Finding the share of Ga replaced by Al that gives Ga3In3Se4S2 (Cm) a desired formation energy

This section seeks the share of Ga replaced by Al at which Ga3In3Se4S2 (Cm) attains a formation energy of -0.66 eV/atom, to within 0.01 eV/atom, using PBE+D3(BJ) as implemented in SIESTA 5.4.2. Calculations are available only at 0, 33.3, 66.7 and 100 %, so the answer can be given only in terms of these settings.

The first run, at 33.3 %, gives -0.60 eV/atom. With the value too high and only one point available, it is unclear which way the setting should move, so a further run is made at 0 %, where the result is -0.58 eV/atom. This moved the value away from the target, and the search therefore turns to the other side, at 66.7 %, which yields -0.63 eV/atom. The last step went in the right direction but not far enough, so the next run is made further on, at 100 %, giving -0.65 eV/atom. The result is thus within the tolerance, which concludes the search after four runs.